# Target volume per atom for Al2Cu (I4/mcm): a scan over biaxial strain in the (110) plane

At which biaxial strain in the (110) plane does Al2Cu (I4/mcm) have a volume per atom of 15.01 Å³, to within 0.02 Å³? We address this with EAM calculations in LAMMPS. The set of possible settings was limited to 0, +1, +2 and +3 %.

Run one is at 0 %, with a result of 14.72 Å³. The result so far is too low. It is known that stretching a crystal usually gives it more volume. The next run therefore uses +2 %. It gives 15.00 Å³. The result falls within the tolerance. In total, the search took two runs.